Searching films that contain niobium for a target density of states near the Fermi level

The task is to find which of 9 films that contain niobium has a density of states near the Fermi level of 0.660 states/eV per atom, within 0.030 states/eV per atom. The density of states near the Fermi level is calculated for one candidate at a time, with PBE in SIESTA 5.4.2.

Earlier calculations give the mean nearest-neighbour distance of each candidate. The table lists them.

```json
[
  {"candidate": "NbMo2(010)", "crystal structure": "Fmmm", "film": "6.8 Å", "mean nearest-neighbour distance (Å)": 2.734},
  {"candidate": "NbSbF(11-20)", "crystal structure": "R3m", "film": "7.6 Å", "mean nearest-neighbour distance (Å)": 2.374},
  {"candidate": "NbWMo(010)", "crystal structure": "Fmm2", "film": "6.8 Å", "mean nearest-neighbour distance (Å)": 2.737},
  {"candidate": "NbC(001)", "crystal structure": "rock salt", "film": "13.4 Å", "mean nearest-neighbour distance (Å)": 2.187},
  {"candidate": "TaNbSe8(100)", "crystal structure": "P422", "film": "12.0 Å", "mean nearest-neighbour distance (Å)": 2.630},
  {"candidate": "TiNbO4(100)", "crystal structure": "Cmmm", "film": "6.6 Å", "mean nearest-neighbour distance (Å)": 1.918},
  {"candidate": "Ta2NbGe6(001)", "crystal structure": "C222", "film": "13.6 Å", "mean nearest-neighbour distance (Å)": 2.628},
  {"candidate": "TiTaNbC3(010)", "crystal structure": "Imm2", "film": "6.6 Å", "mean nearest-neighbour distance (Å)": 2.151},
  {"candidate": "NbWO4(100)", "crystal structure": "Cmmm", "film": "10.6 Å", "mean nearest-neighbour distance (Å)": 1.974}
]
```

Among films that contain niobium, a larger mean nearest-neighbour distance mostly goes with a higher density of states near the Fermi level. Earlier results show this. The choice of candidate follows from it.

The first candidate is NbMo2(010). Its density of states near the Fermi level comes out at 1.099 states/eV per atom.

The result is above the target. So a crystal with a smaller mean nearest-neighbour distance comes next: NbSbF(11-20), at 2.374 Å. It yields 0.569 states/eV per atom.

This lies below the target. The search moves to a larger mean nearest-neighbour distance. The candidate is Ta2NbGe6(001) (2.628 Å), and it gives 0.642 states/eV per atom.

It matches the target of 0.660 states/eV per atom. The search stops after three runs.